**Screening crystals that contain arsenic for a target Debye temperature**

We look for a crystal with a Debye temperature of 192.77 K, within 5.00 K, among 11 crystals that contain arsenic. Each candidate is calculated separately with PET-OMat-S, using UPET.

Earlier calculations provide the mean nearest-neighbour distance for every candidate. These values are collected in the following table.

| candidate | mean nearest-neighbour distance (Å) |
|---|---|
| Ga3InSb2As2 (Amm2) | 2.5915 |
| SrAg2As2 (P4/nmm) | 2.7919 |
| CuAg2HgAs2S6 (P1) | 2.3482 |
| Ga6BSb4As3 (R3m) | 2.4752 |
| AlIn5Sb3As3 (P3m1) | 2.7012 |
| Hf2Ni8AsP3 (Amm2) | 2.3126 |
| Ga4SbAs2P (Pmm2) | 2.4655 |
| In5Sb3As2 (I-4m2) | 2.7731 |
| NaZnAs (P4/nmm) | 2.7614 |
| AlIn2As2P (Imm2) | 2.5031 |
| AlInAs2 (Pmn2_1) | 2.5217 |

Among crystals that contain arsenic, a larger mean nearest-neighbour distance has mostly gone together with a lower Debye temperature in earlier results, and the search uses this as a guide.

1. The first candidate is NaZnAs, and its Debye temperature comes out as 259.00 K.
2. As the result exceeds the target, we turn to a crystal with a larger mean nearest-neighbour distance, namely SrAg2As2 (2.7919 Å), which yields 192.99 K.

This crystal meets the requirement, and the search is complete after two runs.